### Which biaxial strain in the (11-20) plane gives HfCo6Si2Ge4 (P-6m2) the wanted density

We searched for the biaxial strain in the (11-20) plane that gave HfCo6Si2Ge4 (P-6m2) a density of 8.87 g/cm³, within 0.02 g/cm³. The calculations used PBEsol in VASP. The answer had to come from runs at -2, -1, 0, +1 and +2 %. Those were the only settings allowed.

A first run at -2 % came out at 9.35 g/cm³.

The current value was too high. The next step followed from the fact that stretching a crystal usually lowers its density. We chose -1 %. It gave 9.23 g/cm³.

The linear estimate from the last two runs was about +2.0 %. The nearest setting we could use was +2 %. There the value was 8.86 g/cm³.

That met the tolerance. The search was over after three runs.